## Transverse speed of sound of crystals that contain caesium: search for a set value

Of 13 crystals that contain caesium, one with a transverse speed of sound of 1.79 km/s, within 0.08 km/s, is sought. Each candidate is calculated in turn with PET-MAD-S 1.6 in UPET 0.3.1.

For each candidate, the volume per atom is already available from earlier calculations:

```
candidate,structure,volume per atom (Å³)
Cs3KCl4,Pm-3m,40.5
CsSrCl3,Cmcm,34.5
CsZnF3,cubic perovskite,15.0
CsMgF3,cubic perovskite,14.7
Cs3RbF4,Pm-3m,26.1
Cs2GeSnBr6,P4/mmm,36.9
CsNaCl2,Cmcm,30.7
CsRbMg2F6,P4/mmm,14.1
Cs2Pb2I3Br3,Pmc2_1,42.6
Cs2Mg2SbP,P4mm,32.4
CsPbICl2,Pmmm,41.2
Cs2LaYZn2Te6,C2/m,38.0
CsRbSnF6,P3m1,18.0
```

Trend for crystals that contain caesium from earlier results: larger volume per atom, mostly lower transverse speed of sound. The candidates are chosen accordingly.

First candidate: Cs2Pb2I3Br3, with a transverse speed of sound of 1.04 km/s. Too low, so a crystal with a smaller volume per atom is next: CsNaCl2, with volume per atom 30.7 Å³. It gives 1.81 km/s. The target is 1.79 km/s, and this crystal meets it. Total: two runs.